Calculations with vdW-DF2 in SIESTA were used to establish at which thickness of a film with (10-10) faces the electron affinity of CdS (wurtzite) comes to 4.794 eV, with a tolerance of 0.020 eV. These calculations start from structures relaxed with a different method, PBE. Of all conceivable settings, runs are possible only at 7.3, 10.9, 14.5 and 18.1 Å.

The first run, at 10.9 Å, gave 4.697 eV.

Being below the target, this value calls for a second run to show which way to go. At 18.1 Å, 4.860 eV was obtained.

Since the target is bracketed by the runs at 10.9 Å and 18.1 Å, the next run was placed at 14.5 Å, giving 4.795 eV.

The target of 4.794 eV is thereby met within the tolerance, and the search was stopped.